### Which strain along [0001] under uniaxial stress gives Al3GaO6 (R-3) the right band gap

The question here is at which strain along [0001] under uniaxial stress the band gap of Al3GaO6 (R-3) reaches 7.12 eV, within 0.03 eV. We'll answer it with PBE0@PBE calculations in GPAW. For the structures, we started from ones relaxed with PBEsol. The runs are limited to -3, -1.5, 0, +1.5 and +3 %, with nothing in between.

First try: −3 %, which gives 7.46 eV. Here the first run already used the outermost setting and landed too high. With only one side left to try, we take −1.5 %, and the result is 7.40 eV. Good direction, so we keep going to 0 %, which gives 7.31 eV. If you draw a straight line through the last two points, it reaches the target near +3.2 %. So we go to +3 %, the closest available, and get 6.89 eV. A linear estimate based on the last two runs says about +1.4 %. The nearest setting we have is +1.5 %, giving 7.13 eV. This is close enough to 7.12 eV, within the tolerance, so the search is done after five runs.

Here are all the runs from above, in the order we did them.

| strain (%) | band gap (eV) |
|---|---|
| −3 | 7.46 |
| −1.5 | 7.40 |
| 0 | 7.31 |
| 3 | 6.89 |
| 1.5 | 7.13 |